Adjusting the density of Ba2HfTiO6 (P4/mmm) by biaxial strain in the (001) plane

Using PBE in VASP, we look for the biaxial strain in the (001) plane at which Ba2HfTiO6 (P4/mmm) reaches a density of 6.849 g/cm³, allowing a deviation of 0.010 g/cm³. We cannot choose the setting freely, because runs are possible only at 0, +0.75, +1.5 and +2.25 %.

The search begins at 0 %, where the value is 7.075 g/cm³. As stretching a crystal usually lowers its density, and the present value is too high, the search moves towards +0.75 %. With this setting we obtain 7.001 g/cm³. The linear estimate from the last two runs is about +2.29 %. The nearest available setting is +2.25 %, and there the value is 6.854 g/cm³. This result is close enough to the target of 6.849 g/cm³, and the search stops after three runs.